### Searching among crystals of space group P-6m2 for a target transverse speed of sound

This section identifies a crystal among 13 crystals of space group P-6m2 whose transverse speed of sound equals 3.59 km/s within 0.09 km/s. Each candidate is calculated in turn with SevenNet-l3i5 in SevenNet 0.13.0. Earlier calculations provide the volume per atom of each candidate, listed in the following table.

```
candidate   volume per atom (Å³)
Sr2NiCuSb2                 25.84
Cu7Au                      12.71
HfTiN2                     10.63
NbCo6Mo                    11.84
LuY2ScO6                   14.36
LaYAl6                     21.05
TiMo2C3                    10.44
NaLiB2C2                    8.64
Sr2NiCuAs2                 22.23
AlCo6Mo                    11.45
HfWN2                      11.28
Sr2NiCuP2                  20.52
RbIn6Ag4                   25.42
```

The choice of candidates follows a trend seen in earlier results for crystals of space group P-6m2. In these, a larger volume per atom usually comes with a lower transverse speed of sound.

The search begins with Sr2NiCuP2, which yields 2.67 km/s.

A smaller volume per atom should raise the result, so we calculate LuY2ScO6, with 14.36 Å³, and find 3.36 km/s.

A straight line through the last two results puts the target at a volume per atom of about 12.31 Å³. Of the remaining candidates, Cu7Au comes closest (12.71 Å³) and gives 1.75 km/s.

Contrary to the rule of thumb, Cu7Au takes the value further from the target. The volume per atom evidently does not decide the outcome alone, and the search goes on. Since the result is too low, the next candidate has a smaller volume per atom. TiMo2C3 (10.44 Å³) gives 4.12 km/s.

A linear estimate from the last two results places the target near a volume per atom of 10.95 Å³. The nearest remaining candidate, HfTiN2 with 10.63 Å³, yields 3.59 km/s.

This crystal is therefore the one we look for, and the search ends.